Determination of the thickness of a hydrogen-capped film with (10-11) faces that yields a prescribed ionisation energy in C (P6_3/mmc)

At which thickness of a hydrogen-capped film with (10-11) faces does the ionisation energy of C (P6_3/mmc) come to 3.10 eV, within 0.04 eV? This is determined below with r2SCAN in VASP 6.6.1. The geometries used here had been obtained beforehand by relaxation with PBE. The settings considered here are restricted to 4.8, 8.7, 12.5 and 16.4 Å.

At 16.4 Å, a value of 2.97 eV is obtained.

The first calculation used the setting at one end of the range and gave a value below the target. The search was accordingly restricted to the remaining side, where 12.5 Å yielded 3.08 eV. The result is therefore sufficiently close to the target of 3.10 eV, and no further runs were needed.